Target: a formation energy of -0.93 eV/atom, within 0.03 eV/atom. Candidates: 11 crystals that contain vanadium. Method: PET-MAD-S 1.6 in UPET 0.3.1, one calculation at a time.

From earlier calculations, the volume per atom is known for every candidate. It is listed below.

| candidate | volume per atom (Å³) |
|---|---|
| V4SiC3 (P6_3/mmc) | 10.1 |
| V3Sn (Pm-3n) | 15.0 |
| HfVSi2 (Pmmm) | 15.1 |
| V2N (I4_1/amd) | 10.5 |
| HfTi2VSi8 (Cm) | 14.3 |
| VGe2B (R3m) | 13.9 |
| VB (rock salt) | 9.8 |
| VMoN2 (P3m1) | 9.3 |
| V4C (Pm-3m) | 12.4 |
| V2Ga (I4/mmm) | 13.7 |
| Ta5VC6 (P-3m1) | 10.7 |

The choice rests on earlier results for crystals that contain vanadium. In these, the volume per atom and the formation energy mostly rise together. For Ta5VC6, the first candidate, the calculation gives -0.70 eV/atom. Too high. Next comes a crystal with a smaller volume per atom, VB (9.8 Å³). Result: -0.42 eV/atom. VB breaks the rule of thumb. Its result lies further from the target. Other factors besides the volume per atom matter. The search continues. Since the result is too high, the next candidate has a smaller volume per atom. This is VMoN2, with 9.3 Å³. Its result: -0.92 eV/atom. This crystal matches the target -0.93 eV/atom. The search stops after three runs.